To find the biaxial strain in the (001) plane at which HfVO4 (Cmmm) has an in-plane stress of -4.44 GPa (within 0.90 GPa), I ran a series of CHGNet 0.3.0 calculations with the chgnet package. Keep in mind that the available settings are limited to -3, -1.5, +1.5 and +3 %.

The search begins at +3 %, which gives 7.98 GPa. At this point the result is too high. We know that more stretching needs more tensile stress, so the search moves to -1.5 %, and that run gives -4.23 GPa. That falls within the tolerance, so no further runs are needed.